Finding the biaxial strain in its plane that gives GaInSe2 (single layer) the wanted band gap

The goal is a band gap of 2.08 eV for GaInSe2 (single layer), within 0.03 eV. We change the biaxial strain in its plane and calculate the band gap with r2SCAN, using VASP. Pick the setting from this list: -1.5, -0.75, 0, +0.75 and +1.5 %. Other values cannot be run.

The first run is at 0 %. It gives 1.91 eV. The value is too low. We do not yet know the direction. A second run at +1.5 % gives 1.61 eV. We draw a straight line through the last two results. It meets the target at about -0.85 %. We run at -0.75 %, the closest setting we have, and get 2.06 eV. That meets the target of 2.08 eV. No more runs are needed.